Crystals that contain lutetium: selection of a candidate by formation energy

This search examines 14 crystals that contain lutetium for a formation energy of -3.10 eV/atom, with a tolerance of 0.10 eV/atom. Each candidate is calculated individually with MACE-MPA-0, using MACE 0.3.16.

Earlier calculations provide the volume per atom for every candidate, as given in the following table.

```json
[
  {"candidate": "LuTiAl2O6", "structure": "P4/mmm", "volume per atom (Å³)": 9.746},
  {"candidate": "KLuHf2O6", "structure": "Pmm2", "volume per atom (Å³)": 14.081},
  {"candidate": "LuTlTeSe", "structure": "R3m", "volume per atom (Å³)": 31.515},
  {"candidate": "LaLuSc2O6", "structure": "P-3m1", "volume per atom (Å³)": 14.187},
  {"candidate": "Lu2Al2SiGe", "structure": "Imm2", "volume per atom (Å³)": 19.840},
  {"candidate": "Ba2LuCu3O7", "structure": "Pmmm", "volume per atom (Å³)": 13.509},
  {"candidate": "LuBi2BrO4", "structure": "P4/mmm", "volume per atom (Å³)": 17.335},
  {"candidate": "Na2LaLuO4", "structure": "I-4m2", "volume per atom (Å³)": 14.774},
  {"candidate": "LuYO3", "structure": "P3m1", "volume per atom (Å³)": 13.275},
  {"candidate": "Lu2AlSi2", "structure": "Immm", "volume per atom (Å³)": 19.121},
  {"candidate": "Lu8Te3SO8", "structure": "P4/mmm", "volume per atom (Å³)": 17.109},
  {"candidate": "NaLu2AgO4", "structure": "I-4m2", "volume per atom (Å³)": 13.472},
  {"candidate": "La2LuYO6", "structure": "P3m1", "volume per atom (Å³)": 14.879},
  {"candidate": "LuYO3", "structure": "Cm", "volume per atom (Å³)": 13.633}
]
```

The choice of candidates is guided by earlier results for crystals that contain lutetium, in which a larger volume per atom mostly accompanies a higher formation energy. The first calculation, for LaLuSc2O6, gives -3.66 eV/atom. This is too low, so a crystal with a larger volume per atom is taken next. The choice is Lu8Te3SO8, with a volume per atom of 17.109 Å³, and it gives -3.09 eV/atom. This result matches the target within the tolerance, so the crystal is the one being looked for. The search required two runs.